optB88-vdW calculations in SIESTA 5.4.2 are run on 14 crystals that contain antimony, one at a time, until one shows a maximum zone-centre phonon frequency without LO shift of 173.9 cm⁻¹ within 20.0 cm⁻¹. Earlier calculations give the mean nearest-neighbour distance of each candidate:

| candidate | structure | mean nearest-neighbour distance (Å) |
|---|---|---|
| TaSbO5 | I4mm | 1.9147 |
| Zn2Ni2SbAs | P4mm | 2.5872 |
| Cu3SbS4 | I-42m | 2.3477 |
| ScSbTeSe2 | R3m | 2.8277 |
| InSb | zinc blende | 2.8817 |
| K2SrSb2O7 | I4/mmm | 2.1698 |
| OsSb2 | Pnnm | 2.6814 |
| TaSbBr8 | P2/m | 2.5812 |
| NbSbF | R3m | 2.5137 |
| AlGa2SbAs2 | I-4m2 | 2.5478 |
| NaSrSb | half-Heusler | 3.2898 |
| LiMgSb | P4/nmm | 2.8486 |
| In2SbP | P3m1 | 2.6782 |
| Al3Sb2As | I-4m2 | 2.6206 |

Among crystals that contain antimony, a larger mean nearest-neighbour distance has mostly gone with a lower maximum zone-centre phonon frequency without LO shift in earlier results, and the search uses this. For LiMgSb, the first candidate, the calculated maximum zone-centre phonon frequency without LO shift is 362.4 cm⁻¹. The value is too high. Moving to a larger mean nearest-neighbour distance, we take NaSrSb, whose mean nearest-neighbour distance is 3.2898 Å, and obtain 146.6 cm⁻¹. The result lies below the target. A crystal with a smaller mean nearest-neighbour distance comes next, InSb (2.8817 Å), and gives 168.8 cm⁻¹. This crystal is the match, and the search concludes.